Using LDA in CP2K 2026.2, the minimum direct gap was computed candidate by candidate to find, among 12 crystals that contain selenium, one at 0.714 eV within 0.090 eV. For each candidate, the formation energy had been obtained in earlier calculations. These values are shown below.

```
candidate,structure,formation energy (eV/atom)
La2SeCl2F2,R-3m,-3.1886
Ge2SnTe2Se,P3m1,-0.1515
Mg6CdTe4Se3,R3m,-0.8818
MgAlGaSe4,I-4,-0.8579
Mg7SeS6,Imm2,-1.3951
Cd2TeSe,P-4m2,-0.4364
Cd4PbTe4Se,R3m,-0.3145
Cd3SeS2,I-4m2,-0.6178
La2Se3,R-3m,-1.8479
ZnPb5SeS5,P2,-0.5224
Mg2SeS,P-4m2,-1.2981
Zr2SeS3,P3m1,-1.6751
```

For crystals that contain selenium, earlier results indicated that the minimum direct gap was mostly smaller when the formation energy was higher. The choice of candidates followed this trend. The search started with Ge2SnTe2Se and obtained 0.366 eV. This result was too low, so a crystal with a lower formation energy was taken next: Cd2TeSe, with −0.4364 eV/atom, gave 0.344 eV. The result for Cd2TeSe moved away from the target, contrary to the rule of thumb, so the formation energy did not determine the outcome alone. The search continued. To raise the result, we selected Mg6CdTe4Se3, whose formation energy of −0.8818 eV/atom was lower, and obtained 1.060 eV. A linear estimate based on the last two results gave a formation energy of about −0.6666 eV/atom. The candidate Cd3SeS2, with −0.6178 eV/atom, was closest and resulted in 0.648 eV. This crystal was accordingly the one sought, and no further candidates were examined after four runs.